This section searches 11 crystals that contain sodium for a volume per atom of 32.54 Å³, within 0.50 Å³. Each candidate is calculated in turn with PET-OMat-S in UPET 0.3.1. The following table gives the mean atomic mass of each candidate, known beforehand.

```
candidate,structure,mean atomic mass (u)
NaCrMoS4,P2/m,43
Na2LiH6,P-62m,7
NaInTe2,I4/mcm,98
Na3Sb,P6_3/mmc,48
Na2InCuP2,P-4m2,48
Na5LiS6,Amm2,26
K4Na2MnCl8,I4/mmm,36
NaAuB2Te4,I422,94
Cs2NaVCl6,Fm-3m,55
Na2MoBr3Cl3,R3m,54
Na2ClF,P4/mmm,25
```

Among crystals that contain sodium, a higher mean atomic mass mostly goes with a larger volume per atom. The search uses this to pick candidates.

The first candidate is Na5LiS6. Its volume per atom comes out as 21.99 Å³. This result is too low. A crystal with a higher mean atomic mass is therefore next. This is Cs2NaVCl6, with a mean atomic mass of 55 u. It gives 28.85 Å³. The result is too low. So the search turns to a higher mean atomic mass. The choice is NaAuB2Te4, at 94 u. Its result is 23.46 Å³. For NaAuB2Te4, the value went the wrong way. The mean atomic mass alone does not decide the outcome. The search continues. Since the value is too low, the next candidate should have a higher mean atomic mass. We chose NaInTe2, with 98 u, and found 32.34 Å³. This value is close enough to the target. No further crystal is checked.